# Locating a prescribed band gap within crystals that contain zinc

The aim is to find, among 9 crystals that contain zinc, one with a band gap of 1.845 eV, within 0.070 eV. Candidates are calculated one after the other with r2SCAN in VASP. Candidates, with their mean atomic mass as already known:

```
candidate,structure,mean atomic mass (u)
Mg3Zn2CdO6,P31m,34
MgZn6SnO8,Cm,41
ScZn2Se3F,P-6m2,62
Na2Zn2O3,P4_32_12,32
MgZn3Ag2,Cmcm,73
Zn3Pb3Se4S2,P4mm,100
ZnCd2O3,Cmc2_1,56
CsZnSb,P-6m2,107
ZnSn3S4,P3m1,69
```

Among crystals that contain zinc, a higher mean atomic mass has mostly gone with a smaller band gap in earlier results. The search uses this as a guide.

1. First, MgZn6SnO8 is calculated. Result: 0.608 eV.
2. Below target, so the next candidate is Na2Zn2O3, with a lower mean atomic mass of 32 u. It gives 1.818 eV.

With this result inside the tolerance, the crystal is identified and the search is complete after two runs.